## Sheets that contain tellurium: selection by in-plane Young's modulus

The aim is to find which of 9 sheets that contain tellurium has an in-plane Young's modulus of 56.23 N/m, within 0.50 N/m. The in-plane Young's modulus is calculated with PBEsol in the unnamed code, one candidate at a time.

Earlier calculations give the mean nearest-neighbour distance of each candidate, as listed in the following table.

```
candidate      mean nearest-neighbour distance (Å)
GaInTeS                                     2.5641
Ga3In3TeSe2S3                               2.5069
PtSnTeSe2S                                  2.5099
HfWTe3S                                     2.5930
Ga2In2Te3Se                                 2.6503
HfTiTe4                                     2.7819
MoTeS                                       2.4863
GaIn5Te2Se3S                                2.5721
Ga2In2Te5Se                                 2.6505
```

For sheets that contain tellurium, earlier results show a general trend: where the mean nearest-neighbour distance is larger, the in-plane Young's modulus is mostly lower. This trend guides the choice.

1. Starting with PtSnTeSe2S, the search obtains an in-plane Young's modulus of 63.40 N/m.
2. Since the result is above the target, a crystal with a larger mean nearest-neighbour distance is chosen next. This is GaIn5Te2Se3S, whose mean nearest-neighbour distance is 2.5721 Å, and its result is 50.54 N/m.
3. A straight line through the last two results places the target at a mean nearest-neighbour distance of about 2.5446 Å. Of the remaining candidates, GaInTeS comes nearest, with 2.5641 Å, and it gives 58.10 N/m.

The search ended without a match. Judging from the results so far and the rule that guided the search, the sought crystal should have a mean nearest-neighbour distance between 2.5641 Å and 2.5721 Å, but none of the untried candidates falls in that range. The closest result, 58.10 N/m, belonged to GaInTeS.